Using LDA in Quantum ESPRESSO 7.5, we will calculate the minimum direct gap of 13 crystals of space group P4mm one by one until we find one at 2.76 eV, allowing a deviation of 0.06 eV. These calculations start from structures that had already been relaxed with PBE+D3(BJ).

The following table shows the mean atomic mass of each candidate, known in advance.

| candidate | mean atomic mass (u) |
|---|---|
| SrZrI2O2 | 77.4 |
| MgSnO2 | 43.8 |
| CaZrI2O2 | 69.5 |
| MgGeO3 | 29.0 |
| CdPb3O4 | 99.8 |
| ZnSnO2 | 54.0 |
| Cu2ICl | 72.4 |
| MgSnO3 | 38.2 |
| MgTiO3 | 24.0 |
| BaZrI2O2 | 85.7 |
| ZrPbI2O2 | 97.4 |
| CdPbO2 | 87.9 |
| MgZrO3 | 32.7 |

Earlier results for crystals of space group P4mm show that those with a higher mean atomic mass mostly have a smaller minimum direct gap. We can use this to guide the choice. As a first try, ZnSnO2 gives 1.79 eV. That falls short, so the next candidate is MgTiO3, with a lower mean atomic mass of 24.0 u. Its result is 3.12 eV. Using a straight line through the two latest results, the estimate is a mean atomic mass of about 32.1 u. Of the candidates left, MgZrO3 (32.7 u) is closest, and its result is 2.76 eV. This is the crystal we were looking for, so the search is finished.